### Searching crystals that contain boron for a target effective electron mass

Which of 15 crystals that contain boron has an effective electron mass of 0.132 mₑ, within 0.020 mₑ? To find out, we calculate the effective electron mass with r2SCAN+D3(BJ) in GPAW for one candidate after another. The table below lists the minimum direct gap of each candidate, taken from earlier calculations.

| candidate | minimum direct gap (eV) |
|---|---|
| B3AsP2 (I-4m2) | 1.24 |
| CsBe2BO3F2 (R32) | 6.88 |
| LiBe2BO3F2 (R32) | 7.36 |
| AlB3P4 (Imm2) | 1.16 |
| B4PN3 (R-3m) | 3.21 |
| AlB3As4 (Imm2) | 1.02 |
| Al2BAs2P (I-4m2) | 1.34 |
| BN (zinc blende) | 9.61 |
| BP (zinc blende) | 3.61 |
| InB4As2N3 (Cm) | 1.12 |
| AlB2PN2 (Cm) | 1.46 |
| GaBP2 (P-4m2) | 0.96 |
| RbBe2BO3F2 (R32) | 7.04 |
| AlB3P4 (Cm) | 1.02 |
| B2PN (P-6m2) | 0.58 |

In earlier results for crystals that contain boron, the effective electron mass was mostly larger when the minimum direct gap was larger. The next candidate is chosen with this in mind.

Starting with LiBe2BO3F2, we obtain 0.652 mₑ.

The value is too high, which points to a smaller minimum direct gap. The next choice, B2PN at 0.58 eV, yields 0.123 mₑ.

This crystal meets the target of 0.132 mₑ, and the search stops after two runs.